## Adjustment of biaxial strain in the (0001) plane to reach a specified minimum direct gap for SiGe4SnN8 (R3m)

This search addresses the biaxial strain in the (0001) plane at which SiGe4SnN8 (R3m) attains a minimum direct gap of 1.48 eV (tolerance 0.01 eV), using VASP 6.6.1 at the PBEsol level. Runs could be performed at -1, -0.5, 0, +0.5 and +1 % only.

A value of 1.50 eV results from the initial calculation at 0 %. As this value lies above the target and the direction of change is not yet known, a second run is performed at +0.5 %, giving 1.48 eV. This result is within the tolerance, so the search was concluded.